The question is which of 10 crystals of space group Fm-3m that contain fluorine has a minimum direct gap of 7.678 eV within 0.200 eV. To answer it, we calculate the minimum direct gap with LDA in VASP, taking the candidates one by one. Before starting, we list the volume per atom of each candidate, which is known from earlier calculations.

\begin{tabular}{lr}
\hline
candidate & volume per atom (Å³) \\
\hline
Cs2InBiF6 & 21.0 \\
Cs2NaAlF6 & 14.7 \\
Cs2NaYF6 & 16.9 \\
Cs2NaScF6 & 15.8 \\
CsTlF3 & 20.3 \\
Cs2RbYF6 & 20.7 \\
K2SiF6 & 13.1 \\
Cs2NaBiF6 & 17.8 \\
Cs2KYF6 & 19.3 \\
Cs2LiYF6 & 15.6 \\
\hline
\end{tabular}

Since earlier results for crystals of space group Fm-3m that contain fluorine mostly pair a larger volume per atom with a smaller minimum direct gap, we can use the volume per atom to steer the search among these candidates.

1. For the first candidate, Cs2NaYF6, the minimum direct gap comes to 7.367 eV.
2. To raise the result, a candidate with a smaller volume per atom is selected: Cs2LiYF6 (15.6 Å³), giving 7.752 eV.

The result lies close enough to the target of 7.678 eV, and this crystal is therefore the one sought.